There are 13 crystals that contain zirconium to choose from. The target is a bulk modulus of 124 GPa, with a tolerance of 7 GPa. The candidates are calculated one after another with PET-MAD-S 1.6 in UPET 0.3.1.

Earlier calculations give the formation energy for every candidate. We collect them in the following table.

<table>
<tr><th>candidate</th><th>formation energy (eV/atom)</th></tr>
<tr><td>Zr4CdGeC2 (P-6m2)</td><td>−0.8050</td></tr>
<tr><td>CaZrTe3 (Pnma)</td><td>−1.3160</td></tr>
<tr><td>ZrHf2N2 (P2/m)</td><td>−1.5745</td></tr>
<tr><td>Zr2Nb2C3N (R-3m)</td><td>−1.0017</td></tr>
<tr><td>Zr5As4 (P6_3/mcm)</td><td>−1.1549</td></tr>
<tr><td>Zr6Hf2C3N5 (C2)</td><td>−1.6960</td></tr>
<tr><td>Zr2MoN3 (P-3m1)</td><td>−1.3930</td></tr>
<tr><td>Zr4NbC3N2 (Imm2)</td><td>−1.3714</td></tr>
<tr><td>Zr2TiN3 (P2/m)</td><td>−1.9270</td></tr>
<tr><td>Zr3HfNb4N8 (P-6m2)</td><td>−1.6575</td></tr>
<tr><td>ZrAg5 (P4/mmm)</td><td>−0.0056</td></tr>
<tr><td>ZrHf2Nb2N5 (I4mm)</td><td>−1.6352</td></tr>
<tr><td>NaZrAl4 (Pm)</td><td>−0.0327</td></tr>
</table>

We use a trend to guide the search. For crystals that contain zirconium, earlier results link a higher formation energy to a lower bulk modulus in most cases.

The first candidate is Zr3HfNb4N8. Its bulk modulus comes out as 243 GPa. The last result is above the target. So I looked for a higher formation energy. Zr4CdGeC2 has a formation energy of −0.8050 eV/atom and gives 118 GPa. The target of 124 GPa is met within the tolerance. The search over crystals took two runs.